The aim is to find, among 14 crystals of space group Cm, a crystal whose mean nearest-neighbour distance is 1.6778 Å to within 0.0400 Å. The mean nearest-neighbour distance was computed with AM05 in VASP, one candidate at a time. The mean atomic mass of every candidate is known in advance and is listed below.

```json
[
  {"candidate": "In2SiGeO7", "mean atomic mass (u)": 40.21},
  {"candidate": "WMoSi2Ge2", "mean atomic mass (u)": 80.20},
  {"candidate": "Nb2AsP", "mean atomic mass (u)": 72.93},
  {"candidate": "Sn2Bi2Se5", "mean atomic mass (u)": 116.69},
  {"candidate": "Ga3InSb2AsP", "mean atomic mass (u)": 84.18},
  {"candidate": "YAl2InN4", "mean atomic mass (u)": 39.21},
  {"candidate": "NbN", "mean atomic mass (u)": 53.46},
  {"candidate": "Ga2SiGeO7", "mean atomic mass (u)": 32.01},
  {"candidate": "SiGeN2O", "mean atomic mass (u)": 28.95},
  {"candidate": "Y2Sc3AlN6", "mean atomic mass (u)": 35.31},
  {"candidate": "Al2SiGeO7", "mean atomic mass (u)": 24.24},
  {"candidate": "AlGaSe3", "mean atomic mass (u)": 66.72},
  {"candidate": "Cd4Se3S", "mean atomic mass (u)": 89.83},
  {"candidate": "SnGeSiC", "mean atomic mass (u)": 57.86}
]
```

Among crystals of space group Cm, a higher mean atomic mass mostly goes with a larger mean nearest-neighbour distance, according to earlier results. This guides which candidate to try next.

We started with YAl2InN4, which gives 1.9625 Å.

The value lies above the target. A crystal with a lower mean atomic mass is therefore next: Al2SiGeO7, whose mean atomic mass is 24.24 u. It gives 1.7038 Å.

This crystal is the one we were looking for, and the search ends here.